**Picking out one of the films that contain tungsten by its density of states near the Fermi level**

Our goal is a density of states near the Fermi level of 0.80 states/eV per atom, within 0.02 states/eV per atom, among 14 films that contain tungsten. We compute the density of states near the Fermi level of one candidate after another with PBE in CP2K 2026.2. The next table collects the mean nearest-neighbour distance for each candidate, as found in earlier calculations.

| candidate | crystal structure | film | mean nearest-neighbour distance (Å) |
|---|---|---|---|
| WGe2(110) | I4/mmm | 9.5 Å | 2.592 |
| Nb3W3S2O10(100) | – | 11 Å, S at the surface | 2.033 |
| WMo(001) | Imma | 13.3 Å | 2.695 |
| WSiGe(110) | – | 12 Å, Ge at the surface | 2.564 |
| HfWO4(010) | Cmmm | 3.5 Å | 1.991 |
| Al2WMoSi2(100) | – | 8 Å, Al at the surface | 2.605 |
| NiW2(110) | I4/mmm | 9.0 Å | 2.594 |
| TaWSi4(010) | Cmmm | 11.9 Å | 2.581 |
| WSi2(100) | I4/mmm | 4.8 Å | 2.490 |
| W2Mo(001) | – | 14 Å, W at the surface | 2.691 |
| V2WGe6(001) | C222 | 13.3 Å | 2.548 |
| WP2(010) | Cmc2_1 | 5.5 Å | 2.320 |
| Ta3W3S2O10(100) | – | 10 Å, S at the surface | 2.045 |
| TaAgW3(010) | Cm | 6.8 Å | 2.684 |

The choice follows a trend seen in earlier results for films that contain tungsten. Those with a larger mean nearest-neighbour distance mostly have a higher density of states near the Fermi level.

For TaWSi4(010), our first candidate, the density of states near the Fermi level is 0.43 states/eV per atom.

Too low. A larger mean nearest-neighbour distance should help, so we try W2Mo(001) (2.691 Å) and get 0.80 states/eV per atom.

This is the crystal we are looking for, so the search stops here.